Crystals that contain aluminium: screening by shear modulus

Among 16 crystals that contain aluminium, one is sought whose shear modulus equals 39.38 GPa to within 5.00 GPa. Candidates are calculated in turn with r2SCAN, using the unnamed code.

Listed below is the volume per atom of each candidate, as found in earlier calculations.

```
candidate             volume per atom (Å³)
TiTaAl2 (P4/mmm)                     16.33
Al2Ru (Pnma)                         13.85
TiTaAlMo (P4mm)                      16.37
YAlN2 (P4/mmm)                       12.08
Sc3AlN4 (R-3m)                       10.60
Al2InN3 (P-3m1)                       9.69
Hf3AlC2 (P6_3/mmc)                   15.24
ZnAlGaSiAs4 (I-4)                    22.14
Al5AsN4 (I-4)                        12.24
AlGaAsP (I2_12_12_1)                 21.57
Ti3Al2WC2 (P3m1)                     13.55
AlGa2In3As6 (C222)                   25.51
LiAl2Rh (Heusler)                    13.45
AlPd (R-3m)                          14.62
Al2NiPt5 (I4/mmm)                    14.21
Y3AlN4 (Pm)                          15.67
```

The selection is guided by a trend found earlier for crystals that contain aluminium: those with a larger volume per atom tend to have a lower shear modulus. The first candidate is TiTaAlMo, for which the shear modulus comes out as 80.04 GPa. A larger volume per atom is called for, as the last value was too high. For AlGaAsP, with a volume per atom of 21.57 Å³, the calculation gives 50.17 GPa. According to a linear estimate, a volume per atom of approximately 23.45 Å³ should meet the target. The nearest of the remaining crystals is ZnAlGaSiAs4, whose volume per atom is 22.14 Å³, and the calculation gives 47.25 GPa. The value lies above the target. The search therefore turns to AlGa2In3As6, whose volume per atom of 25.51 Å³ is larger, and obtains 36.08 GPa. Its value lies within the tolerance, and this crystal is accordingly the one that was sought. The search required four runs.